The question is which strain along [001] under uniaxial stress gives BaTiO3 (P4mm) a minimum direct gap of 3.85 eV, allowing 0.01 eV. It is settled by G0W0@PBEsol calculations in VASP. All structures were first relaxed with PBEsol. Of all possible settings, only -1, -0.5, 0, +0.5 and +1 % are covered by calculations.

A first calculation at +1 % returns 3.89 eV.

Too high a value at the very first setting, which lies at one end of the range, leaves settings on one side only. Of these, +0.5 % is tried next and gives 3.85 eV. That result meets the target of 3.85 eV within the tolerance, so no further runs are needed.